Search over pressure for a chosen mean nearest-neighbour distance of NbWO4 (P2_1/c)

Target: a mean nearest-neighbour distance of 2.028 Å for NbWO4 (P2_1/c), within 0.001 Å. Calculations with PBE in SIESTA 5.4.2 search over pressure. Runs can be made at 0, 2, 4 and 6 GPa and at no other settings.

At 4 GPa, the result is 2.024 Å. The current value is too low. As pressure usually brings the atoms closer together, the search steps to 0 GPa and obtains 2.032 Å.

On a straight line through the last two points, the target lies at about 2.0 GPa. A run at the nearest setting, 2 GPa, gives 2.028 Å. That meets the target of 2.028 Å within tolerance. The search stops here, after three runs.